## Finding the biaxial strain in the (0001) plane at which Al3GaO6 (R-3) reaches a given electronic permittivity

The question is at which biaxial strain in the (0001) plane the electronic permittivity of Al3GaO6 (R-3) reaches 3.36, within 0.01. I answered it with PBEsol calculations in VASP 6.6.1. We can only run the calculations at -2, -1, 0, +1 and +2 %.

The first run, at +2 %, gives 3.44. With the first run at the limit of the range giving a value that was too high, every remaining setting lies on one side of it. Next in line was 0 %, which gave 3.38. A straight line through the last two runs reaches the target at about −0.7 %. The nearest available setting is −1 %, which gives 3.35. This meets the target of 3.36 within the tolerance, and the search stops after three runs.